The target is a volume per atom of 30.878 Å³, within 0.700 Å³, among 10 crystals that contain lead. We evaluate the candidates singly with PBEsol in VASP.

Each candidate comes with a known mean atomic mass, listed below.

| candidate | structure | mean atomic mass (u) |
|---|---|---|
| ScPbO3 | cubic perovskite | 60 |
| LaAgPbTeO6 | F-43m | 68 |
| Pb3Te2S | I4/mmm | 151 |
| HgPb3Te4 | Pm-3m | 167 |
| ZnHg2PbTe4 | P1 | 148 |
| Ba4NbRuPb2O12 | I4/mmm | 67 |
| Pb10Te5SeS4 | Cmmm | 146 |
| GeSnPb6 | P-42m | 179 |
| BaPbSe2 | P4/mmm | 126 |
| K2PbClF6 | Fm-3m | 43 |

The choice follows a trend in earlier results for crystals that contain lead: a higher mean atomic mass usually comes with a larger volume per atom.

Our first calculation, on Ba4NbRuPb2O12, returns 14.843 Å³. The result falls short of the target. We therefore pick Pb3Te2S, whose mean atomic mass is higher at 151 u, and obtain 30.971 Å³. The search ends with Pb3Te2S, at 30.971 Å³, after two runs.